The aim is a lattice parameter b of 6.1250 Å for Si3Ge5Sn2 (C2), within 0.0200 Å, and the share of Si replaced by Pb needed for it is determined by calculation (MACE-MPA-0, MACE). Runs are possible at 0, 33.3, 66.7 and 100 % and at no other settings.

A first run was made at 100 %, giving 6.2675 Å. Since the first run, at an extreme setting, gave a value that was too high, the settings on one side only are left. The next run is made with 33.3 %, giving 5.9586 Å. A straight line through the last two runs reaches the target at about 69 %. The nearest available setting, 66.7 %, was run next and gave 6.1297 Å. The tolerance is met, so the search is ended here.

For reference, the runs are tabulated below in the sequence in which they were performed.

\begin{tabular}{lr}
\hline
share replaced (\%) & b (Å) \\
\hline
100 & 6.2675 \\
33.3 & 5.9586 \\
66.7 & 6.1297 \\
\hline
\end{tabular}